Here we search for a band gap of 2.0 eV, within 0.2 eV, among 15 crystals that contain oxygen. Candidates are calculated one at a time with optB86b-vdW in VASP 6.6.1. The following table shows the mean nearest-neighbour distance for all candidates, known from earlier calculations.

| candidate | structure | mean nearest-neighbour distance (Å) |
|---|---|---|
| Si3GeO8 | P2/m | 1.7982 |
| Na3ClO | Pm-3m | 2.4306 |
| BaSnO3 | cubic perovskite | 2.2450 |
| Si2GeSnO8 | P2/m | 1.8304 |
| SnO2 | Pbcn | 2.0512 |
| Ge2N2O | Cmc2_1 | 1.8002 |
| TcO2 | I4_1/amd | 1.9831 |
| HfSiO4 | F-43m | 1.6806 |
| TiCdSeO2 | P4/mmm | 2.2282 |
| H10C15O2 | P-1 | 1.1596 |
| AlInO3 | cubic perovskite | 2.0006 |
| SnO2 | Fddd | 1.9357 |
| Ba2GePbO6 | P4/mmm | 2.1702 |
| ZrSiO4 | F-43m | 1.6855 |
| TaVO5 | P2_1/m | 1.8069 |

We pick candidates with one trend in mind. In earlier results for crystals that contain oxygen, a larger mean nearest-neighbour distance mostly came with a smaller band gap.

Starting with Si3GeO8, we get a band gap of 3.8 eV. That is too high, so the next candidate should have a larger mean nearest-neighbour distance: Ba2GePbO6, with 2.1702 Å. It gives 0.0 eV. A straight line through the last two results puts the target at a mean nearest-neighbour distance of about 1.9744 Å. Of the remaining candidates, TcO2 (1.9831 Å) comes nearest, and it gives 0.0 eV. The result is below the target. We therefore pick a crystal with a smaller mean nearest-neighbour distance, Ge2N2O (1.8002 Å), and get 2.7 eV. From a linear estimate based on the last two runs, the target should lie at a mean nearest-neighbour distance near 1.8476 Å. The closest candidate left is Si2GeSnO8, with 1.8304 Å. Its result is 2.4 eV. The result is above the target. We therefore pick a crystal with a larger mean nearest-neighbour distance, SnO2 (Fddd) (1.9357 Å), and get 1.9 eV. That meets the target of 2.0 eV within the tolerance, so this is the crystal we wanted.